Here the aim was a formation energy of −1.35 eV/atom, within 0.08 eV/atom, among 13 crystals that contain zinc. Each candidate was calculated in turn at the SevenNet-l3i5 level in SevenNet. As a starting point, the following table gives the mean nearest-neighbour distance of each candidate from earlier calculations.

\begin{tabular}{lr}
\hline
candidate & mean nearest-neighbour distance (Å) \\
\hline
ZnCu2GeTe4 (Ama2) & 2.59 \\
MgZnCdS2O (Cmc2\_1) & 2.25 \\
Zn4TeSeS2 (P-4m2) & 2.44 \\
Mg3ZnO4 (Imma) & 2.12 \\
ZnCdHgS3 (Imm2) & 2.48 \\
Zn3CdO4 (Cm) & 2.03 \\
Li2ZnGeO4 (C2/m) & 1.99 \\
ZnSiO3 (Pmn2\_1) & 1.67 \\
Zn4CdTe4Se (R3m) & 2.65 \\
TiZnSeC (R3m) & 2.13 \\
SrZn2Ga2 (P4/nmm) & 2.73 \\
ZnBeS2 (I-42d) & 2.18 \\
ZnSiO3 (R3c) & 1.84 \\
\hline
\end{tabular}

For crystals that contain zinc, earlier results indicate that the formation energy is mostly higher where the mean nearest-neighbour distance is larger. This served as a guide in the search.

The first candidate, ZnSiO3 (Pmn2_1), gives a formation energy of −2.08 eV/atom. With the value below the target, we turned to Li2ZnGeO4, whose mean nearest-neighbour distance is larger at 1.99 Å, giving −1.76 eV/atom. Assuming a linear relation between the last two points, the target corresponds to a mean nearest-neighbour distance of roughly 2.40 Å. Among the candidates left, Zn4TeSeS2 is closest at 2.44 Å, and it yields −0.67 eV/atom. From the last two results, a straight line meets the target at a mean nearest-neighbour distance of roughly 2.16 Å. Among those left, ZnBeS2 is nearest with 2.18 Å, and its result is −0.93 eV/atom. With the value above the target, we turned to Zn3CdO4, whose mean nearest-neighbour distance is smaller at 2.03 Å, giving −1.31 eV/atom. The search among crystals stopped here, with the sought crystal identified after five runs.